### What biaxial strain in the (100) plane gives ScNbH2 (Pmmm) the wanted mean nearest-neighbour distance

I search for the biaxial strain in the (100) plane that gives ScNbH2 (Pmmm) a mean nearest-neighbour distance of 1.986 Å (tolerance 0.002 Å), calculating with PBE in CP2K. My calculations are restricted to 0, +1.2, +2.4 and +3.6 %, so the answer has to come from those runs.

First run at 0 %: 1.955 Å.

The last result is too low, and stretching a crystal usually moves its atoms apart. I therefore chose +2.4 % as the next setting. Result: 1.976 Å.

A straight line through the last two runs reaches the target at about +3.5 %. The nearest available setting is +3.6 %, which gives 1.987 Å.

+3.6 % meets the target: 1.987 Å, after three runs.